Tuning the shortest interatomic distance of TiC (rock salt) by pressure

At what pressure does the shortest interatomic distance of TiC (rock salt) come to 2.124 Å, within 0.002 Å? Calculations with LDA in the unnamed code will settle this. We should keep in mind that runs can only be made at the following settings: -1, 0, 2.1 and 22.5 GPa.

A first run at 0 GPa yields 2.130 Å. The value so far is too high. Since pressure usually brings the atoms closer together, the next setting should lie on the side this indicates, and so we take 2.1 GPa, which gives 2.125 Å. That lies within the tolerance of the target, so the search ends here.